Using LDA in CP2K, we calculate the formation energy of candidates from a set of 12 crystals of space group P-3m1, one at a time, until one lies within 0.09 eV/atom of -2.30 eV/atom. Earlier calculations give the volume per atom for each of the candidates, as listed below.

| candidate | volume per atom (Å³) |
|---|---|
| GaInSe2 | 26.02 |
| GeBi2Sb2Te7 | 31.02 |
| Ga2Ge2Se5 | 20.94 |
| YAl2Si2 | 19.04 |
| GaInTe2 | 31.84 |
| Al3Ni2 | 12.96 |
| Ge2Sb2Te5 | 28.77 |
| SiGe2 | 21.00 |
| InB2As3 | 16.74 |
| VTeSe | 21.75 |
| Sc2Ge2O5 | 12.38 |
| GaInS2 | 22.82 |

We can use a trend from earlier results here. For crystals of space group P-3m1, those with a larger volume per atom mostly also have a higher formation energy.

The search begins with GaInSe2. Its formation energy is -0.50 eV/atom.

Too high. We pick Sc2Ge2O5, whose volume per atom is smaller at 12.38 Å³, and obtain -2.41 eV/atom.

From a straight line through the last two results, the target should sit at a volume per atom of about 13.17 Å³. Al3Ni2, with 12.96 Å³, is the nearest remaining candidate and gives -0.65 eV/atom.

The search stops here with no hit. Judging from the results and the selection rule, the volume per atom of the wanted crystal should lie between 12.38 Å³ and 12.96 Å³, and no candidate left on the list has a volume per atom in that window. For reference, the nearest value came from Sc2Ge2O5: -2.41 eV/atom.